I looked for a formation energy of -2.6053 eV/atom, within 0.1000 eV/atom, among 14 crystals that contain rubidium. Each candidate was calculated in turn, using PBE in VASP 6.6.1. These are the known mean atomic masses of the candidates:

| candidate | mean atomic mass (u) |
|---|---|
| RbLaIrO4 (I4mm) | 69 |
| RbF (rock salt) | 52 |
| Rb2Na2PBr (P4mm) | 55 |
| RbPH2O4 (I-42d) | 23 |
| RbW2O6 (Fd-3m) | 61 |
| RbLaBi (I4/mmm) | 144 |
| RbBa4Sb3O (I4/mcm) | 113 |
| Rb2ReF6 (P-3m1) | 52 |
| CsRb3Pd2Bi2As2 (Amm2) | 117 |
| Rb2SnF6 (P-3m1) | 45 |
| Rb2PbPBr (Cmmm) | 98 |
| Rb4PdPtC4 (C2/m) | 69 |
| Rb6FeSb3 (P2_1/m) | 93 |
| Rb2SnI3Br3 (Fmm2) | 101 |

Earlier results help here. For crystals that contain rubidium, those with a higher mean atomic mass mostly show a higher formation energy. So the mean atomic mass guides the search.

I started with RbLaIrO4, which gave -1.7595 eV/atom.

Too high. Next was Rb2SnF6, with a lower mean atomic mass of 45 u. The result was -2.7404 eV/atom.

That is too low, so I picked a crystal with a higher mean atomic mass: RbF, at 52 u. It gave -2.6653 eV/atom.

That matches -2.6053 eV/atom within the tolerance. This is the one. It took three runs.